We determine the share of Ga replaced by Ag at which the lattice parameter a of GaSb (zinc blende) reaches 6.218 Å within 0.001 Å, using SevenNet-0 calculations in SevenNet 0.13.0. Within this study, simulations are restricted to 0, 3.7, 6.25 and 12.5 %.

Starting from 12.5 %, the result is 6.235 Å. An initial calculation at the limit of the range gave a value above the target. Only settings in one direction are therefore left, and 3.7 % follows with 6.221 Å. Since the previous step did not go far enough, 0 % is tried and returns 6.218 Å. Since this matches the target of 6.218 Å within the tolerance, no further runs are needed.

The complete sequence of calculations is summarized in the following table, in order of execution.

```json
[
  {"share replaced (%)": 12.5, "a (Å)": 6.235},
  {"share replaced (%)": 3.7, "a (Å)": 6.221},
  {"share replaced (%)": 0, "a (Å)": 6.218}
]
```